We seek the pressure at which the band gap of Mg2ZnCdO4 (R-3m) equals 3.40 eV to within 0.02 eV. The calculations use r2SCANh as implemented in VASP 6.6.1. The geometries were taken from a preceding relaxation with r2SCAN. Runs are limited to 0, 5, 10 and 15 GPa, and no intermediate settings are available.

We begin at 0 GPa, which gives 3.26 eV.

At the extreme setting used first, the value was too low. Settings on one side are therefore the only ones left, and 10 GPa was tried next. It gave 3.53 eV.

Drawing a straight line through the two most recent points gives about 5.2 GPa for the target. The closest setting we can use is 5 GPa, and it yields 3.40 eV.

This lies within the tolerance, and the search is complete after three runs in total.

A summary of these runs, in the order in which they were performed, is given in the following table.

| pressure (GPa) | band gap (eV) |
|---|---|
| 0 | 3.26 |
| 10 | 3.53 |
| 5 | 3.40 |